# Screening crystals that contain chromium by formation energy

I look for a formation energy of -1.602 eV/atom, within 0.060 eV/atom, among 9 crystals that contain chromium. The calculations are done with revPBE in SIESTA 5.4.2, one crystal at a time. Each candidate comes with a known mean atomic mass, given in this table.

```
candidate,structure,mean atomic mass (u)
NbCr3N4,P4/mmm,38.1
Ta3VCr2C6,P3,64.2
CrWO6,P4/mmm,41.5
CrFeO3,R32,31.2
CrMoN2,P-3m1,44.0
TaCrC2,P4/mmm,64.2
CrSeO4,C2/c,32.5
Ta3V2CrC6,P-6,64.1
CrB,I4_1/amd,31.4
```

Within crystals that contain chromium, earlier results point to a trend: the mean atomic mass and the formation energy mostly increase together. I choose the next candidate with this in mind.

The first candidate is TaCrC2. It gives -0.268 eV/atom. Since the value lies above the target, I choose a crystal with a lower mean atomic mass. This is CrB (31.4 u), which gives -0.525 eV/atom. The result is too high. The next candidate should have a lower mean atomic mass, so I take CrFeO3, with 31.2 u, and obtain -1.558 eV/atom. This is near enough to -1.602 eV/atom, and I take this crystal as the one sought.